This section determines, by calculation with HSEsol in VASP 6.6.1, the biaxial strain in the (0001) plane that gives Sn3N4 (P6_3/m) a minimum direct gap of 1.471 eV to within 0.010 eV. All calculations use structures relaxed beforehand with r2SCAN. At settings other than -3, -2, -1 and 0 %, no runs could be done.

The calculation at -3 % serves as a starting point and gives 1.529 eV. At the outermost setting the first result exceeds the target. The remaining candidates all lie on one side of it, so -1 % follows, with the result 1.402 eV.

A straight line fitted through the two latest points meets the target near -2.1 %. The closest setting available, -2 %, yields 1.476 eV. The deviation from the target is now within the tolerance, and the search is concluded.